**Finding the strain along [001] under uniaxial stress that gives Si3Bi4O12 (I-43d) a chosen transverse strain**

The aim here is to find the strain along [001] under uniaxial stress at which Si3Bi4O12 (I-43d) has a transverse strain of 0.13 %, within 0.03 %. The transverse strain was calculated with PBEsol in VASP 6.6.1. Runs could be performed only at -1.6, -0.8, +0.8 and +1.6 %.

We started at +0.8 %, which gives -0.13 %. Our value is too low. We know that a crystal that is stretched in one direction usually shrinks across it, so the next setting to try is -0.8 %, and it yields 0.14 %. That result lies within the tolerance, so the search stops after two runs.